This memo tracks a search through 14 films with (11-20) faces that contain sulfur for an ionisation energy of 6.12 eV, within 0.07 eV. Each candidate is run separately with PBE in VASP. Earlier calculations give the following band gap for each candidate.

| candidate | crystal structure | film | band gap (eV) |
|---|---|---|---|
| CrAuS2(11-20) | R-3m | 7.1 Å | 0.3 |
| Zn3Se2S(11-20) | P3m1 | 6.0 Å | 2.1 |
| GaInS3(11-20) | R3c | 9.7 Å | 1.0 |
| SnPb4Se3S2(11-20) | R-3m | 6.5 Å | 0.2 |
| LiNbS3(11-20) | R3c | 6.3 Å | 1.2 |
| Zn3Cd2Te2S3(11-20) | R3m | 4.2 Å | 2.3 |
| ZnS(11-20) | R3m | 9.6 Å | 2.4 |
| Cd5Se4S(11-20) | R3m | 4.3 Å | 1.9 |
| MnCdS2(11-20) | R3m | 6.1 Å | 0.3 |
| Li5Ga5Te8S2(11-20) | – | 11 Å, S at the surface | 0.8 |
| Sn2Pb3SeS4(11-20) | R3m | 4.2 Å | 1.5 |
| SnPbSeS(11-20) | R3m | 4.3 Å | 1.4 |
| LiAlS2(11-20) | R3m | 3.8 Å | 3.5 |
| Mg2SeS(11-20) | P3m1 | 10.3 Å | 2.9 |

The choice is guided by earlier results for films with (11-20) faces that contain sulfur, where a larger band gap usually came with a higher ionisation energy.

The first candidate is Zn3Cd2Te2S3(11-20), and its ionisation energy comes out at 5.74 eV.

Since the value is too low, we try Mg2SeS(11-20), which has a larger band gap of 2.9 eV. Result: 6.22 eV.

Since the value is too high, we try ZnS(11-20), which has a smaller band gap of 2.4 eV. Result: 6.11 eV.

That matches the target of 6.12 eV, and the search ends with this crystal.